The task was to identify, among 9 crystals of space group Pm-3m, a crystal with a density of 11.8 g/cm³ ± 0.5 g/cm³. I calculated candidates one by one using r2SCAN in VASP. The table below lists the mean atomic mass of each candidate, which was already known.

| candidate | mean atomic mass (u) |
|---|---|
| Ca | 40.08 |
| B6As | 19.97 |
| W3N4 | 86.79 |
| Li | 6.94 |
| Mg | 24.30 |
| Pt | 195.08 |
| Hf | 178.49 |
| Sc3ReBi | 106.01 |
| Hg | 200.59 |

I guide the choice by a trend seen in earlier results for crystals of space group Pm-3m: those with a higher mean atomic mass mostly have a higher density. My first calculation was for Li. It gave 0.6 g/cm³. The result is below the target. Next came Hf, with a higher mean atomic mass of 178.49 u, which gave 12.3 g/cm³. This is the crystal the search was meant to find, and no further candidates need checking.